## Screening crystals of two elements by density

Which of 10 crystals of two elements has a density of 2.37 g/cm³, within 0.30 g/cm³? We calculate the density with r2SCAN+D3(BJ) in the unnamed plane-wave code, one candidate at a time. The table lists the mean atomic mass of each candidate, which we already know.

| candidate | mean atomic mass (u) |
|---|---|
| SiS (Cmc2_1) | 30.07 |
| WO2 (R3m) | 71.95 |
| MgCl2 (CdI2 type) | 31.74 |
| AlN (R3m) | 20.49 |
| CS2 (Pnma) | 25.38 |
| RuO2 (rutile) | 44.36 |
| In2S3 (Cmc2_1) | 65.16 |
| TiSe2 (CdI2 type) | 68.60 |
| CS2 (Pbcn) | 25.38 |
| PtS2 (Pa-3) | 86.40 |

The choice follows a trend seen in earlier results for crystals of two elements. Those with a higher mean atomic mass mostly have a higher density.

1. The first candidate is WO2. It gives 10.49 g/cm³.
2. Since the value lies above the target, we move to a lower mean atomic mass and take CS2 (Pnma), at 25.38 u. It yields 1.62 g/cm³.
3. Linear estimate: a mean atomic mass of about 29.32 u. Among the remaining crystals, SiS (30.07 u) comes nearest, and its result is 2.26 g/cm³.

That value matches the target, 2.37 g/cm³, and the search ends after three runs.